We want the volume per atom of In3AsP2 (P3m1) to be 26.049 Å³, give or take 0.030 Å³. The setting we change is the biaxial strain in the (0001) plane. Each run is an r2SCAN calculation in VASP. Pick from -1.5, -1, -0.5 and 0 %. Those are the only settings we can run.

The first run, at -1 %, gives 26.250 Å³. The last value was too high. Since stretching a crystal usually gives it more volume, the right move is toward -1.5 %. The result there is 26.064 Å³. That falls within the tolerance. We are done after two runs.